The task: find the share of Se replaced by Bi at which Ga2HgSe4 (I-4) has a lattice parameter c of 10.82 Å, within 0.02 Å. We use PBEsol in the unnamed plane-wave code for each run. Only a fixed set of settings can be run: 0, 5, 12.5 and 25 %.

First run: at 25 %, we get 11.48 Å. Since the first setting was at the end of the list and gave a value that is too high, the remaining settings all lie on one side. We take 5 %. The result is 10.87 Å. The last step helped but did not reach the target. We go further, to 0 %. It gives 10.81 Å. The run at 0 % gives 10.81 Å, which meets the target. The search took three runs. An interpolation between the runs puts exactly 10.82 Å at roughly 0.83 %.